Out of 10 crystals of space group C2, one is sought whose minimum optical phonon frequency equals 49 cm⁻¹ within 5 cm⁻¹. The minimum optical phonon frequency is computed candidate by candidate with PET-OMAD-S in UPET. The bulk modulus of every candidate is known from earlier calculations. The following table collects these values.

```
candidate    bulk modulus (GPa)
Ti3MoSi2C6               187.06
Ga3In5Te8                 23.16
TiVSi3Ge                 147.94
ZrTiSi2Ge2               120.45
Nb6As5P                  159.50
TiNbSi3Ge                145.78
Ta2Nb2AsP3               183.18
Cu2NCl                    90.44
Ta2Nb2Bi3As              130.54
TiTaSi3Ge                153.16
```

In crystals of space group C2, the minimum optical phonon frequency has mostly increased with the bulk modulus in earlier results. The search relies on this tendency when choosing candidates.

1. The calculation begins with TiNbSi3Ge and yields 151 cm⁻¹.
2. The target lies below this value. The next crystal should have a lower bulk modulus, and Ga3In5Te8, at 23.16 GPa, is chosen. Its result is 25 cm⁻¹.
3. Too low a value calls for a higher bulk modulus. The candidate Cu2NCl, with 90.44 GPa, is calculated next and gives 94 cm⁻¹.

The search ends without a match. The results so far and the rule that guided the search put the bulk modulus of the wanted crystal between 23.16 GPa and 90.44 GPa. None of the untried candidates falls in that range. The closest result was that of Ga3In5Te8, at 25 cm⁻¹.